**Screening of crystals that contain aluminium for a given band gap**

Task: find which of 11 crystals that contain aluminium has a band gap of 1.04 eV, within 0.09 eV. The band gap is calculated for one candidate at a time with LDA in CP2K. The geometries were taken from a previous relaxation with PBEsol. For guidance, the mean atomic mass of each candidate is known and tabulated here.

```
candidate  structure  mean atomic mass (u)
Zr5Al2C3        R-3m                  54.6
YAlN2       I4_1/amd                  36.0
La2AlFeO6       C2/m                  45.7
GaAl3As4        Amm2                  56.3
Zr2AlN      P6_3/mmc                  55.9
Y4AlGa3N8       P3m1                  44.0
Al2InN3        P-3m1                  35.1
Al2CoNi       P4/mmm                  42.9
LaScAl2O6       Imm2                  33.4
AlGa2N3         P3m1                  34.7
AlFe3B         Pm-3m                  41.1
```

The choice of candidates follows a trend seen earlier for crystals that contain aluminium. Where the mean atomic mass is higher, the band gap is mostly smaller. The first candidate is La2AlFeO6. Its band gap comes out as 0.56 eV. Since the result is below target, AlFe3B is chosen for its lower mean atomic mass of 41.1 u. It gives 0.00 eV. Contrary to the guiding rule, AlFe3B is further from the target. Other factors besides mean atomic mass are involved, and the search goes on. Since the result is below target, LaScAl2O6 is chosen for its lower mean atomic mass of 33.4 u. It gives 3.67 eV. This is too high, so a crystal with a higher mean atomic mass is next: YAlN2, with 36.0 u. It gives 0.99 eV. This crystal meets the target, and no further candidates need to be checked.